For 16 crystals that contain carbon, the question is which one reaches a mean nearest-neighbour distance of 2.0225 Å within 0.0400 Å. One candidate after another is calculated with LDA, using CP2K.

The table below gives the mean atomic mass of each candidate, which is available in advance.

\begin{tabular}{lr}
\hline
candidate & mean atomic mass (u) \\
\hline
Si4GeC3 (Pmm2) & 28 \\
La3AlC (Pm-3m) & 91 \\
Si2C (Cm) & 23 \\
Si3SnPbC3 (Pm) & 56 \\
SiSnC2 (P3m1) & 43 \\
Mg2Co3Ni3C2 (P4mm) & 43 \\
CO2 (P3\_121) & 15 \\
Ti4AlPbC2 (P-6m2) & 56 \\
Si3Ge2CN8 (Pm) & 25 \\
SiSnC (C2/m) & 53 \\
Si3Ge2C (P3m1) & 40 \\
SnPbSeC (R3m) & 104 \\
Ge2SnPb5C4 (P3m1) & 112 \\
Cr4AlGaC2 (P-6m2) & 41 \\
Si2GeSn2CN8 (Pm) & 35 \\
CdCN2 (R-3m) & 38 \\
\hline
\end{tabular}

Previous results show a trend within crystals that contain carbon: a higher mean atomic mass mostly goes with a larger mean nearest-neighbour distance. The search uses this to choose.

As a starting point, Si2GeSn2CN8 is calculated, giving a mean nearest-neighbour distance of 1.6987 Å. This is too low, so a crystal with a higher mean atomic mass comes next: Si3SnPbC3, whose mean atomic mass is 56 u. It gives 1.9845 Å. The result matches the target of 2.0225 Å within the tolerance, so this is the crystal that was looked for.